Which biaxial strain in the (001) plane brings the band gap of ZrHfO4 (Pc) to 3.765 eV? We accept anything within 0.010 eV. To find out, we run PBEsol in VASP. The catch is that runs exist for -1.6, -0.8, 0, +0.8 and +1.6 % and for nothing in between.

The search begins at -1.6 %, which gives 4.022 eV. With the extreme setting yielding an excessive value in the first run, the remaining candidates all lie on a single side. The subsequent calculation at 0 % returns 3.899 eV. A linear estimate from the last two points puts the target near +1.74 %. We run at +1.6 %, the closest available setting. That gives 3.762 eV. This meets the target 3.765 eV within the tolerance. No more runs are needed.